The aim is to find the pressure that gives Na4Br3Cl (Pm-3m) a density of 3.090 g/cm³, to within 0.010 g/cm³. We run calculations with PBEsol in Quantum ESPRESSO 7.5 to find it. The runs are limited to 0, 0.5, 1, 1.5 and 2 GPa.

The first result, at 0 GPa, is 3.027 g/cm³. The value so far is too low. We know that pressure raises the density. So the next run used 0.5 GPa. It gave 3.092 g/cm³.

This result is within the tolerance. The search took two runs in total. By interpolation between the runs, the exact target of 3.090 g/cm³ lies at about 0.485 GPa.